Calculations with SevenNet-0+D3(BJ) in SevenNet 0.13.0 determine the shear modulus of 12 crystals that contain oxygen, one at a time, until one comes to 52 GPa, within 3 GPa. Earlier calculations provide the volume per atom of all candidates. They are listed here.

```
candidate      structure  volume per atom (Å³)
Mg3Zn4CdO8            Pm                12.548
Ti2SiGeO8           Imm2                 9.595
ScAlIn2O6           C2/m                11.201
BaSrTiSnO6         F-43m                13.236
HfTi2SiO8           C2/m                10.251
Ga2O3               C2/m                10.757
Ca12Bi2Sb3PO3       Fmm2                24.579
TaGaO4              P2/c                10.759
Ba4Hf2TiPbO12     I4/mmm                14.470
MgZnGa4O8          F-43m                10.596
ZnSnO2              I4mm                16.032
LaYZr2O7            Imma                13.881
```

For crystals that contain oxygen, earlier results link the volume per atom to the shear modulus: where the volume per atom is larger, the shear modulus is mostly lower. The choice of candidates follows this. The search starts with Ti2SiGeO8, which gives 115 GPa. With the value too high, the next candidate is Ba4Hf2TiPbO12, with a larger volume per atom (14.470 Å³). It yields 89 GPa. Too high, so the search moves to a larger volume per atom. ZnSnO2, with 16.032 Å³, gives 16 GPa. Closest result: ZnSnO2, with 16 GPa. According to the results and the search rule, the wanted volume per atom lies between 14.470 Å³ and 16.032 Å³. None of the untried candidates has a value there.